At what pressure does the volume per atom of Al2SbP (P4/mmm) reach 19.6 Å³, within 0.1 Å³? Calculations with r2SCAN+D3(BJ) in VASP were used to find out. Bear in mind that we can only look at 0, 1.5, 3 and 6 GPa, since those are the settings for which runs can be done here.

The first run, at 3 GPa, gives 19.0 Å³. The value so far is too low. Since pressure lowers the volume per atom, the next setting to try is 0 GPa, which gives 19.6 Å³. This is within the tolerance of the target, so the search stops here after two runs.